Which shear strain ε_xy gives the wanted shortest interatomic distance for Cu (fcc)

This search looks for the shear strain ε_xy that gives Cu (fcc) a shortest interatomic distance of 2.490 Å. The tolerance is 0.002 Å. Each run uses PBEsol in the unnamed code. Only 0, +0.29, +0.57, +0.86, +1.14, +1.43, +1.71 and +2 % can be used. Other settings are not available for runs.

A first calculation at +0.86 % gives 2.498 Å.

Too high so far. To find the direction, the next run is at +1.14 %. The result is 2.491 Å.

This is within the tolerance. The search ends.